# Uniaxial strain along z needed for the target band gap of ZnSe (zinc blende)

At which uniaxial strain along z does the band gap of ZnSe (zinc blende) come to 1.70 eV, within 0.01 eV? We answer this with r2SCAN calculations in the unnamed code. Runs are possible only at 0, +0.5, +1, +1.5, +2, +2.5 and +3 %.

Starting at +1.5 % gives 1.78 eV. The value is too high. With one run the direction is unknown, so we try +1 %, which gives 1.81 eV. A straight line through the last two results meets the target at about +2.83 %, so we run at the nearest available setting, +3 %, and get 1.70 eV. The target, 1.70 eV, is met within tolerance. Search complete.